Finding the biaxial strain in the (001) plane that gives CaTiO3 (I4/mcm) a chosen volume per atom

For CaTiO3 (I4/mcm), the volume per atom depends on biaxial strain in the (001) plane. Which value gives 11.525 Å³, within 0.040 Å³? SevenNet-l3i5 calculations in SevenNet decide. The choice of settings is fixed. Calculations can be done at -2.4, -1.2, 0, +1.2 and +2.4 %, and at no other values.

First try: −1.2 %. This gives 11.319 Å³. We know that stretching a crystal usually gives it more volume. The current value is too low. This points to 0 % as the next setting. The result is 11.507 Å³. The result matches 11.525 Å³ within the tolerance. We stop here.